# Setting the biaxial strain in the (100) plane for a target minimum direct gap in MgWS4 (P2/c)

Which biaxial strain in the (100) plane brings the minimum direct gap of MgWS4 (P2/c) to 0.52 eV, give or take 0.01 eV? Runs with TASK in GPAW settle it. All geometries had first been relaxed with r2SCAN, a different method from the one used here. The available runs cover -4.5, -3, -1.5 and 0 % and nothing in between.

We start at 0 % and obtain 0.38 eV. With the first run at an extreme setting already falling short, the search can move in one direction only. It continues with -1.5 % and obtains 0.43 eV. Drawing a straight line through the last two points puts the target near -4.2 %. The closest setting we can use is -4.5 %, and it yields 0.52 eV. The value meets the target of 0.52 eV within the tolerance. The search is complete after three runs.

For reference, the runs appear below in the sequence in which they were made.

<table>
<tr><th>strain (%)</th><th>minimum direct gap (eV)</th></tr>
<tr><td>0</td><td>0.38</td></tr>
<tr><td>-1.5</td><td>0.43</td></tr>
<tr><td>-4.5</td><td>0.52</td></tr>
</table>